## Pressure and the c-axis Drude plasma energy of PdTe (NiAs type)

Problem: determine the pressure that gives PdTe (NiAs type) a c-axis Drude plasma energy of 7.01 eV ± 0.01 eV. Method: PBEsol, as run in Quantum ESPRESSO. The admissible settings are 0, 1, 2 and 3 GPa, and no values between them are computed.

The first run, at 0 GPa, gives 6.92 eV. An extreme setting was used first, and the value it produced is below the target. Because no setting lies further out, the search proceeds inward to 1 GPa, which gives 6.94 eV.

The change was in the right direction but too small. Going on to 3 GPa gives 7.06 eV. A straight line through the last two points puts the target near 2.2 GPa. We run at 2 GPa, the nearest available setting, and obtain 7.01 eV. This agrees with the target of 7.01 eV to within the tolerance, which ends the search after four runs.